Goal: find the strain along [11-20] under uniaxial stress that gives NbMoS4 (P-6m2) a volume per atom of 18.87 Å³, to within 0.02 Å³. Each run is a rev-vdW-DF2 calculation in CP2K 2026.2. The search is limited to -1.5, -0.75, 0, +0.75 and +1.5 %. Runs at other settings are not possible.

The first run, at 0 %, gives 18.79 Å³. Because stretching a crystal usually gives it more volume, a result that is too low calls for a move toward +0.75 %. That run gives 18.87 Å³. The value is close enough. The search ends after two runs.